### Target density of Nb (bcc): determination of the pressure

At which pressure does the density of Nb (bcc) reach 9.08 g/cm³, within 0.04 g/cm³? Calculations with PET-OMat-S in UPET 0.3.1 answer this. Settings other than 0, 5, 10, 15 and 20 GPa are not available.

Starting at 0 GPa gives 8.43 g/cm³. The value so far is too low. Since pressure raises the density, the next setting is 10 GPa, which gives 8.89 g/cm³. By a straight line through the last two results, the target lies at about 14.1 GPa. Run at the nearest setting, 15 GPa: 9.10 g/cm³. The result is within the tolerance, so the search stops here, after three runs.